Among 10 crystals of space group Cm, which reaches a formation energy of -0.4769 eV/atom to within 0.0400 eV/atom? Calculations with VASP 6.6.1 at the SCAN+rVV10 level, one crystal at a time, decide it.

Candidates and their mean atomic mass, known beforehand:

```
candidate,mean atomic mass (u)
MgCu2SiSe3S,56
Mg4Te3S,64
Li2MgSiSe3S,42
MgZn2Al3Sb3Te3,82
TiTeS,69
Mg2TeS,52
Mg4TeS3,40
AlGa2InO6,38
Bi2TeSe2,141
MgAu2SiSe3S,89
```

Earlier results for crystals of space group Cm show that those with a higher mean atomic mass mostly have a higher formation energy, which guides the choice.

We start with Bi2TeSe2, which gives -0.2425 eV/atom. Since the value is too high, we pick MgAu2SiSe3S with its lower mean atomic mass (89 u) and obtain -0.4699 eV/atom. The target, -0.4769 eV/atom, is met within tolerance, so the search ends with this crystal after two runs.